Calculations with PBEsol in VASP are used to find the share of Sr replaced by Ba at which the density of SrAlSiH (P3m1) comes to 3.952 g/cm³, allowing a deviation of 0.040 g/cm³. The available settings are restricted to 0, 33.3, 66.7 and 100 %, and no intermediate values can be computed.

The initial run is made at 66.7 %. It gives 3.727 g/cm³. Being too low, this value calls for a second run, since the direction of change cannot be inferred from one result. At 33.3 % the value is 3.488 g/cm³. A linear estimate from the last two results places the target near 98 %. The run is therefore made at 100 %, the closest setting available, and yields 3.955 g/cm³. The deviation from the target is within the tolerance, and the search ends here.

The table below records each run in the sequence in which it was performed.

\begin{tabular}{lr}
\hline
share replaced (\%) & density (g/cm³) \\
\hline
66.7 & 3.727 \\
33.3 & 3.488 \\
100 & 3.955 \\
\hline
\end{tabular}